The target is a band gap of 0.97 eV, with a tolerance of 0.20 eV. There are 10 crystals that contain tellurium to choose from. We calculate them one at a time, with SCAN in VASP 6.6.1.

The next table shows one known value per candidate. It is the formation energy, taken from earlier calculations.

| candidate | formation energy (eV/atom) |
|---|---|
| K3NaTe2 (P-4m2) | -1.12 |
| TaTe4 (P4/mcc) | -0.24 |
| Pb4Te3Se (P3m1) | -0.30 |
| KNa3Te2O6 (P-3) | -1.63 |
| HgTe (zinc blende) | -0.17 |
| Pb2TeS (P4/mmm) | -0.43 |
| Al2CuAgTe4 (I-42m) | -0.36 |
| ZnCdTe2 (P-4m2) | -0.47 |
| K2TeO3 (P-3) | -1.70 |
| Mg2TeS (P3m1) | -1.26 |

We can use earlier results for crystals that contain tellurium. In these, a higher formation energy usually comes with a smaller band gap. So the formation energy helps us choose.

First we calculate Mg2TeS. The result is 2.08 eV. This result is too high. So we pick a crystal with a higher formation energy. We choose K3NaTe2, whose formation energy is -1.12 eV/atom. It gives 2.47 eV. With K3NaTe2, we got further from the target. The rule of thumb did not work here. Other things besides the formation energy matter. The search goes on. As the result exceeds the target, the next candidate should have a higher formation energy. ZnCdTe2, with -0.47 eV/atom, gives 1.16 eV. This crystal is the one we wanted. The search ends after three runs.